## Finding the pressure that gives LaAgSeO (I4_1md) the wanted minimum direct gap

Using CP2K with PBEsol, I searched for the pressure at which the minimum direct gap of LaAgSeO (I4_1md) comes to 1.058 eV, within 0.007 eV. The runs are limited to the following settings: 0, 2, 4 and 6 GPa.

Starting at 2 GPa gives 1.043 eV. The value is below the target, but one run says nothing about the slope. A second run at 0 GPa gives 1.060 eV. That is within the tolerance, so the search stops here.